To determine the biaxial strain in its plane that gives AlSe (single layer) a band gap of 2.560 eV (within 0.010 eV), I performed calculations with HSE06@PBE in GPAW. The geometries come from an earlier relaxation with r2SCAN. The available data are limited to the settings -2, -1, 0, +1 and +2 %.

I started the search at −2 %, where the value comes out as 2.791 eV. I began at one end of the range of settings, and the result there was too high. All remaining candidates lie on the opposite side, so the second run uses 0 %. It gives 2.689 eV. A straight line through the last two runs reaches the target at about +2.5 %. The nearest available setting is +2 %, and there I obtain 2.560 eV. This lies within the tolerance of the target, so I end the search here, after three runs.